Using rVV10 calculations in the unnamed plane-wave code, one crystal at a time, we look among 9 crystals of space group R-3m for a maximum zone-centre phonon frequency without LO shift of 108 cm⁻¹, within 4 cm⁻¹. For each candidate, the volume per atom has been calculated before, and we gather these values in the table below.

```
candidate   volume per atom (Å³)
ZnCl2                       21.6
Bi2Sb2S3                    28.5
Hf3TiTe8                    31.4
As2Te2Se                    27.9
BaI2                        49.8
CoCl2                       20.8
SnI2                        41.6
La2SeCl2F2                  22.9
MnCl2                       22.7
```

Earlier results for crystals of space group R-3m show that volume per atom and maximum zone-centre phonon frequency without LO shift mostly move in opposite directions, so that a larger volume per atom tends to go with a smaller value of maximum zone-centre phonon frequency without LO shift. We use this to guide the choice among the candidates.

Beginning with SnI2, we find 144 cm⁻¹. The value lies above the target, so the next candidate should have a larger volume per atom. We take BaI2, with 49.8 Å³, and obtain 110 cm⁻¹. With this result the search ends, since the crystal matches the target of 108 cm⁻¹.